Calculations with HSE06@PBE in GPAW 26.7.0 are used to find a pressure for Li2TaNbO6 (R-3). At that setting, the minimum direct gap should equal 5.02 eV within 0.01 eV. A prior relaxation with PBEsol provided the crystal structures. Only the settings 0, 2, 4, 6 and 8 GPa can be computed. Values between them are not available.

The search starts at 0 GPa, which gives 4.93 eV.

The value from the first run is too low. That run used the outermost setting, so nothing lies further in that direction. We therefore turn to 4 GPa, and obtain 4.99 eV.

On a linear estimate, the target lies at about 6.0 GPa. The nearest setting we can use is 6 GPa. There the value is 5.02 eV.

The result is close enough to 5.02 eV. The search is complete after three runs.

The table gives every run from the steps above. Rows follow the order of calculation.

\begin{tabular}{lr}
\hline
pressure (GPa) & minimum direct gap (eV) \\
\hline
0 & 4.93 \\
4 & 4.99 \\
6 & 5.02 \\
\hline
\end{tabular}